Finding the biaxial strain in the plane normal to [001] that gives Al2O3 (corundum) its target band gap

We want the biaxial strain in the plane normal to [001] at which the band gap of Al2O3 (corundum) comes to 7.52 eV, give or take 0.04 eV. Calculations with r2SCAN in the unnamed code should tell us. The settings available for runs are -2.52, -1.91, 0 and +2.2 %, and only those.

Starting point: +2.2 %, which gives 6.45 eV.

Run one was already at the end of the range, and the value was too low. That leaves one direction to go, so the next run used -1.91 %. Result: 7.54 eV. The search ends here, since this is within the tolerance. Total: two runs.